## A target band gap among crystals of two elements

Using r2SCAN in Quantum ESPRESSO, candidates from 8 crystals of two elements are calculated one after the other until one has a band gap within 0.10 eV of 1.43 eV. Previous calculations give these volumes per atom for the candidates.

| candidate | structure | volume per atom (Å³) |
|---|---|---|
| MgSi | Cmcm | 17.69 |
| SnS2 | P6_3mc | 24.06 |
| CdSe | zinc blende | 28.94 |
| ZrS2 | CdI2 type | 23.76 |
| CdO | rock salt | 12.97 |
| ZnS | zinc blende | 19.73 |
| KI | rock salt | 44.09 |
| GaAs | zinc blende | 22.59 |

Guiding the choice: in earlier results for crystals of two elements, those with a larger volume per atom mostly had a larger band gap.

MgSi is calculated first and gives 0.00 eV. With the value too low, SnS2 comes next for its larger volume per atom of 24.06 Å³, and it gives 1.46 eV. That matches the target within tolerance, and the search ends with this crystal.